## Matching a target work function within a set of films that contain copper

The task is to find, among 15 films that contain copper, a crystal with a work function of 3.99 eV, within 0.04 eV. Each candidate is calculated in turn with PBE in VASP. Earlier work has given us the mean nearest-neighbour distance for all candidates, shown in the following table.

```
candidate,crystal structure,film,mean nearest-neighbour distance (Å)
ZnCuS2(010),Pmc2_1,6.5 Å,2.2521
ZrTiCu2(001),–,"12 Å, Zr at the surface",2.6265
CuAuSn8(010),C222,17.6 Å,2.7967
NiCu2(110),C2/m,4.9 Å,2.4359
CoNiCu(110),I4mm,7.1 Å,2.4227
Ni2Cu3(001),C2/m,4.0 Å,2.4388
Al6Cu(100),C2/m,13.3 Å,2.6763
Hf2Cu(001),I4/mmm,22.3 Å,2.8270
Al2CuAg(11-20),R3m,5.8 Å,2.5636
NiCu2Sn(100),Ama2,4.3 Å,2.5494
Co3NiCu(010),Imm2,7.1 Å,2.4191
BaNiCuAs2(100),I-4m2,4.2 Å,2.4923
Al2Cu(100),C2/m,20.1 Å,2.6422
ScCu(110),CsCl type,13.8 Å,2.7195
CuAsS(001),Pnma,10.9 Å,2.2429
```

In earlier results for films that contain copper, mean nearest-neighbour distance and work function mostly move in opposite directions: a larger mean nearest-neighbour distance tends to mean a smaller work function.

The search begins with ScCu(110), which gives 3.55 eV.

We need to go up, so we try a smaller mean nearest-neighbour distance: Al2CuAg(11-20) at 2.5636 Å, which gives 4.25 eV.

A straight line through the last two results puts the target at a mean nearest-neighbour distance of about 2.6215 Å. Of the crystals left, ZrTiCu2(001) comes nearest, at 2.6265 Å, and gives 4.00 eV.

This is close enough, so the search ends with this crystal after three runs.